The minimum direct gap of Ba3ZnP2O (P4/mmm) as a function of pressure, with a search for a target value

At which pressure does the minimum direct gap of Ba3ZnP2O (P4/mmm) reach 1.29 eV, within 0.02 eV? I answer this with evGW@r2SCAN calculations in VASP. The crystal structures had been relaxed with HSE06 before these calculations. I can give results for 0, 1.5, 3 and 4.5 GPa only, since these are the settings at which runs are possible.

I start at 0 GPa, which gives 1.70 eV. At the extreme setting used first, the computed value is too high. The remaining settings lie on a single side, and 1.5 GPa is taken next. It gives 1.57 eV.

The last two runs, joined by a straight line, point to about 4.7 GPa. I take 4.5 GPa as the nearest setting and obtain 1.30 eV. This is within the tolerance, so I stopped after three runs.